Ge (diamond): setting the density by share of Ge replaced by Si

The question is which share of Ge replaced by Si brings the density of Ge (diamond) to 3.171 g/cm³, within 0.200 g/cm³. Calculations with Tersoff in LAMMPS 22 Jul 2025 answer it. Runs are possible only at 0, 37.5, 50, 75 and 100 %.

First setting: 50 %. Result: 3.931 g/cm³. The result lies above the target. With one point, the trend is unknown. The next run, at 37.5 %, gives 4.299 g/cm³. A straight line through the last two results points to roughly 76 %. The next run uses 75 %, the nearest setting. It yields 3.155 g/cm³. This meets the target of 3.171 g/cm³ within the tolerance. The search stops after three runs.